Maximum atomic spin moment across films with (100) faces: search for a target value

Among 12 films with (100) faces, we look for a maximum atomic spin moment of 0.790 μB, to within 0.080 μB, running PBEsol in Quantum ESPRESSO 7.5 for one candidate after another. The mean nearest-neighbour distance of each candidate is known from earlier calculations, as listed below.

| candidate | crystal structure | film | mean nearest-neighbour distance (Å) |
|---|---|---|---|
| Fe2CoNi(100) | I-4m2 | 5.2 Å | 2.4181 |
| CoRuSiGe(100) | P2_1 | 9.3 Å | 2.3574 |
| MgMnGe(100) | P4/nmm | 9.6 Å | 2.5321 |
| Co3Pd(100) | Imm2 | 7.7 Å | 2.3827 |
| VMnSi4(100) | C2/m | 3.8 Å | 2.4293 |
| VO2(100) | P4_2/mnm | 4.5 Å | 1.7884 |
| MnFe6(100) | C2/m | 8.7 Å | 2.3908 |
| NbVO4(100) | P-42_1m | 9.4 Å | 1.8970 |
| LaCoAgGe2(100) | I-4m2 | 8.4 Å | 2.5230 |
| BaNbMnAs2(100) | I-4m2 | 4.0 Å | 2.6032 |
| CaMnSi(100) | P4/nmm | 9.7 Å | 2.5095 |
| V5Se2O8(100) | – | 11 Å, Se at the surface | 1.9139 |

Earlier results for films with (100) faces show that those with a larger mean nearest-neighbour distance mostly have a larger maximum atomic spin moment. This guides the choice.

First up: V5Se2O8(100), with a maximum atomic spin moment of 0.951 μB.

Above target, so the search moves to a smaller mean nearest-neighbour distance: NbVO4(100) at 1.8970 Å gives 1.344 μB.

The result for NbVO4(100) moved away from the target, against the rule of thumb, so mean nearest-neighbour distance is not all that counts. The search goes on. Since the result exceeds the target, VO2(100) follows, with a smaller mean nearest-neighbour distance of 1.7884 Å, and yields 0.764 μB.

VO2(100) meets the target of 0.790 μB with 0.764 μB, after three runs.